**Finding a crystal with a chosen formation energy among crystals that contain germanium**

Among 11 crystals that contain germanium, we look for one whose formation energy comes to -2.79 eV/atom, allowing 0.08 eV/atom either way. We calculate the formation energy with SevenNet-l3i5 in SevenNet, one crystal at a time.

Here are the candidates together with their volumes per atom, taken from earlier calculations.

| candidate | volume per atom (Å³) |
|---|---|
| FeCo3Ge (Cmcm) | 11.51 |
| Zn3Si2GeP6 (C2) | 19.73 |
| GeSb2Te4 (I-4m2) | 32.42 |
| MgZnGe2O4 (P3m1) | 14.56 |
| SiGe (Pmm2) | 21.91 |
| Zr2SiGeO8 (I-4) | 10.50 |
| Zn2GeO4 (spinel) | 10.80 |
| SiGeSnN4 (Pm) | 13.21 |
| Zr3Co3Si2Ge (P-6) | 15.06 |
| Ca2Ge3O8 (C2/m) | 12.11 |
| Ba2GePbO6 (P4/mmm) | 14.67 |

When we choose among the candidates, a pattern from earlier results helps. In crystals that contain germanium, those with a larger volume per atom mostly also have a higher formation energy. We begin the search with GeSb2Te4. The result is -0.04 eV/atom. To bring the value down, a crystal with a smaller volume per atom is needed. MgZnGe2O4, with a volume per atom of 14.56 Å³, gives -1.33 eV/atom. Since the value exceeds the target, the next candidate should have a smaller volume per atom. The calculation for Zr2SiGeO8, whose volume per atom is 10.50 Å³, gives -2.75 eV/atom. This lies close enough to -2.79 eV/atom, so the search ends with this crystal after three runs.